Calculations with PBE, carried out in Quantum ESPRESSO 7.5, are used to find the biaxial strain in the (0001) plane that brings the effective hole mass of GaInO3 (P6_3/mmc) to 1.67 mₑ, within 0.01 mₑ. Runs exist for -1.6, -0.8, 0, +0.8 and +1.6 % only.

A first calculation at +0.8 % returns 1.59 mₑ. This is too low. A single run does not show which way to go, so a second run is made at 0 %. It gives 1.61 mₑ. On a straight line through the previous two results the target falls at about -2.40 %. Running at -1.6 %, the nearest setting, gives 1.67 mₑ. Here the result is close enough to 1.67 mₑ to fall within the tolerance, which ends the search.